Calculations with PBEsol in the unnamed code are used to determine the pressure at which GeN2 (Pa-3) reaches a minimum direct gap of 2.943 eV, allowing a deviation of 0.050 eV. Calculations are available only at 0, 5, 10, 15 and 20 GPa, so the answer can be given only in terms of these settings.

The first run, at 0 GPa, gives 2.838 eV. The opening run used a setting at the limit of the range, and its value turned out to be too low. This left only one side of the range open, so the search moved on to 10 GPa, where the value was 3.274 eV. With the target lying between the values found at 0 GPa and 10 GPa, the search continues at 5 GPa, between these two settings, where the result is 3.064 eV. The search ends without a setting that meets the tolerance. The target of 2.943 eV lies between the results at the neighbouring settings 0 GPa and 5 GPa, yet neither comes close enough, the nearer being 0 GPa with 2.838 eV. A straight line between the two results would reach the target at about 2.3 GPa.